Calculations with SevenNet-0 in SevenNet are used to answer one question: at which biaxial strain in the (100) plane does Ti2NbVO8 (Pmmm) reach a strain normal to the plane of 2.0 %, within 0.2 %? Runs can only be made at -2, -1, +1 and +2 %.

We start at +2 %. The result is -1.6 %.

Here the result is too low. Since a crystal that is stretched in a plane usually gets thinner across it, we can tell where to look rather than guess. The next run uses +1 %, and it yields -0.8 %.

From the last two points, a straight line predicts the target at roughly -2.5 %. At -2 %, the nearest available setting, we get 1.9 %.

The result lies within the tolerance, so no further runs are needed.